I looked for the biaxial strain in the (11-20) plane that gives Zn6Hg2SeS7 (P3m1) a volume per atom of 21.762 Å³, allowing 0.050 Å³ either way. The calculations use SevenNet-0 in SevenNet. The available runs cover -2, -1, 0, +1 and +2 % and nothing in between.

At 0 % the result is 22.224 Å³. With the value too high, I used what is known from physics: stretching a crystal usually gives it more volume. That pointed me to -1 %, and the run gave 21.997 Å³.

A linear estimate gives about -2.0 %. The nearest available setting is -2 %, and there the value is 21.779 Å³. This lies close enough to the target of 21.762 Å³, and I stopped after three runs.